Which of 14 films with (11-20) faces has a surface energy of 2.44 J/m², within 0.10 J/m²? We answer this by calculating one candidate at a time with PBEsol in GPAW. Earlier calculations already give the mean nearest-neighbour distance for every candidate. These values are collected in the following table.

```
candidate          crystal structure    film  mean nearest-neighbour distance (Å)
ZrTaC2(11-20)                   R-3m   6.4 Å                                2.118
TaInSe2(11-20)                 P-6m2   6.8 Å                                2.618
BeGeAsP(11-20)                   R3m   9.4 Å                                2.221
Sn2PbSe3(11-20)                P-3m1   6.4 Å                                2.878
CaCdF4(11-20)                   R-3m   7.6 Å                                2.260
Ba2AuPtAs2(11-20)              P-6m2   8.8 Å                                2.718
Zr2HfS6(11-20)                 P-3m1   7.0 Å                                2.453
AlB2Sb2As(11-20)                P3m1   7.6 Å                                2.197
Al3CuAg(11-20)                  P3m1   8.4 Å                                2.528
TaNbC2(11-20)                  P-6m2   3.7 Å                                2.084
AlAs(11-20)                 wurtzite  12.0 Å                                2.437
AlAuTe2(11-20)                   R3m   8.9 Å                                2.602
Li2AlGa2As(11-20)               P3m1   6.4 Å                                2.644
TiTaC2(11-20)                   R-3m   4.6 Å                                2.131
```

The choice is guided by earlier results for films with (11-20) faces. In those, crystals with a larger mean nearest-neighbour distance mostly show a lower surface energy.

Run 1: Sn2PbSe3(11-20), which gives 0.55 J/m². Since we are below the target, we move to a smaller mean nearest-neighbour distance. Zr2HfS6(11-20), at 2.453 Å, gives 0.36 J/m². The result for Zr2HfS6(11-20) moved away from the target, against the rule of thumb. So the mean nearest-neighbour distance is not all that counts. We continue the search. We are below the target and go to a smaller mean nearest-neighbour distance: the calculation for TaNbC2(11-20), with a mean nearest-neighbour distance of 2.084 Å, yields 2.38 J/m². This crystal is therefore the one we were looking for, and the search ends after three runs.